Finding the share of S replaced by Se that gives TaCu3S4 (P-43m) a set lattice parameter a

Search over share of S replaced by Se for TaCu3S4 (P-43m): the lattice parameter a should come to 5.659 Å within 0.009 Å. Calculations: PET-OMat-S, UPET. The available settings are 0, 25, 50, 75 and 100 %, and no runs can be made at other values.

Initial setting 0 % gives 5.530 Å. With the first run at one end of the range and its value too low, there is only one direction left to search. 25 % comes next and yields 5.573 Å.

On a straight line through the last two runs, the target falls at about 75 %. The run at 75 %, closest to that, gives 5.665 Å. This meets the target within the tolerance, and no further runs are needed.